For Ga2Fe3Co3C (P4mm), the in-plane stress is to reach -0.693 GPa, within 0.100 GPa. The biaxial strain in the (001) plane needed for this is found with PBE calculations in VASP. The calculations cover only the settings -1, -0.5, +0.5 and +1 %.

The first setting is +1 %. It gives 1.248 GPa. So far the value is too high. It is known that more stretching needs more tensile stress. The search therefore moves to +0.5 %, which gives 0.630 GPa. A straight line through the last two points crosses the target at about -0.57 %. The run at -0.5 %, the nearest setting, gives -0.750 GPa. The result is close enough to the target. The search took three runs.